We search 14 crystals that contain chlorine for a mean nearest-neighbour distance of 2.000 Å, within 0.020 Å. Each candidate is calculated in turn with rev-vdW-DF2 in VASP 6.6.1.

For each candidate, the mean atomic mass is known in advance. The values are:

| candidate | structure | mean atomic mass (u) |
|---|---|---|
| FeCoPCl | Pmm2 | 45.3 |
| Bi2SeSCl2 | Pmc2_1 | 100.0 |
| AlInAsCl | R3m | 63.0 |
| K2CdCl2F2 | P4/mmm | 42.8 |
| TiNiCl6 | R3 | 39.9 |
| CuBiSCl2 | Cmcm | 75.1 |
| NbCl3O | P-42_1m | 43.1 |
| Ni2BrCl3 | C2/m | 50.6 |
| CrSbCl | P3m1 | 69.7 |
| PN2Cl | P3m1 | 23.6 |
| Co2I3Cl3 | Amm2 | 75.6 |
| VCrCl6 | R3 | 39.5 |
| MnCl3 | R-3 | 40.3 |
| VCl3 | R-3 | 39.3 |

For crystals that contain chlorine, a higher mean atomic mass mostly goes with a larger mean nearest-neighbour distance. The choice of candidate follows this.

First candidate: K2CdCl2F2. Result: 2.543 Å. To bring the value down, a crystal with a lower mean atomic mass is chosen. This is PN2Cl (23.6 u), which gives 2.008 Å. This is the crystal sought. The search ends after two runs.